Using rigid-ion Morse in LAMMPS, runs on Sr2CaTi2O7 (I4mm) are made at several values of strain along [001] under uniaxial stress until the mean nearest-neighbour distance comes to 2.0879 Å, within 0.0006 Å. It should be recorded that runs were possible at -0.75, 0, +0.75 and +1.5 % and at no other settings.

Starting at +0.75 %, the calculation yielded 2.0919 Å.

Since the value so far is too high and stretching a crystal usually moves its atoms apart, the search continued with -0.75 %. This run gave 2.0836 Å.

According to a linear estimate based on the last two runs, the target lies at about +0.03 %. The nearest possible setting is 0 %, and it gave 2.0877 Å.

The result agrees with the target of 2.0879 Å within the tolerance, so no further runs are needed. The search took three runs.